What strain along [010] under uniaxial stress gives Sc4AlGaIn2N8 (Cm) a minimum direct gap of 0.997 eV, within 0.005 eV? LDA calculations in CP2K 2026.2 provide the answer. The crystal structures come from an earlier relaxation with PBEsol. The choice is limited to 0, +1.5, +3 and +4.5 %, since runs are possible only there.

Starting at 0 %, the value is 0.952 eV. Too low at the end of the range: the first run leaves only one side to search. Running +1.5 % next gives 0.999 eV. That lies close enough to the target of 0.997 eV, and the search stops here. By interpolation, the value 0.997 eV itself lies at about +1.44 %.